This search asks at which biaxial strain in the (001) plane the maximum zone-centre phonon frequency without LO shift of TiO2 (I4_1/amd) reaches 617.63 cm⁻¹, within 4.00 cm⁻¹. LDA calculations in VASP answer it. Runs exist only at the following settings: -1, 0, +1 and +2 %.

Starting at -1 %, the calculation gives 668.73 cm⁻¹. A value that is too high at the outermost setting leaves only one direction open. The search therefore tries 0 % next and obtains 643.08 cm⁻¹. Drawing a straight line through the last two results, we expect the target at about +1.0 %. The run at +1 %, the nearest option, yields 618.12 cm⁻¹. This value falls within the tolerance of the target, so the search ends here after three runs.